**The band gap of AlGaIn2S6 (R3) as a function of pressure: locating the target**

The question for AlGaIn2S6 (R3) is at which pressure its band gap reaches 0.750 eV, within 0.020 eV. We are answering it with PBEsol+D3(BJ) calculations in GPAW. The crystal structures were relaxed beforehand with PBE. Only 0, 1, 2 and 4 GPa are open to us as settings for the runs.

The first run, at 0 GPa, gives 0.608 eV.

A value that is too low from the very end of the range narrows things down to one side. Our next run therefore used 2 GPa, and it returned 0.787 eV.

The results at 0 GPa and 2 GPa bracket the target, so we tried 1 GPa in the middle ground and got 0.700 eV.

Settings 1 GPa and 2 GPa are neighbours, and the target of 0.750 eV lies between their results, but neither result is within the tolerance. The closest is 2 GPa, with 0.787 eV. A straight line between the two results reaches 0.750 eV at about 1.6 GPa.

All runs from this round are collected below, oldest first.

| pressure (GPa) | band gap (eV) |
|---|---|
| 0 | 0.608 |
| 2 | 0.787 |
| 1 | 0.700 |